PBE calculations in VASP 6.6.1 are used to find the biaxial strain in the (0001) plane at which Li2TaNbS6 (R3) has a band gap of 0.905 eV, to within 0.006 eV. The available settings are -2, -1, 0, +1 and +2 %, and no runs can be made at other values.

Starting at 0 %, the result is 0.860 eV.
Too low. One run does not show which way to go, so a second run is made at -1 %: 0.826 eV.
On a straight line through the last two runs, the target falls at about +1.3 %. The run at +1 %, closest to that, gives 0.892 eV.
The last step moved toward the target but fell short, so +2 % is next. It gives 0.921 eV.
The target of 0.905 eV falls between the results of two adjacent settings, +1 % and +2 %. Both miss the tolerance, so the search stops without a match. The best available is +1 % at 0.892 eV. A linear estimate places the target at about +1.4 %.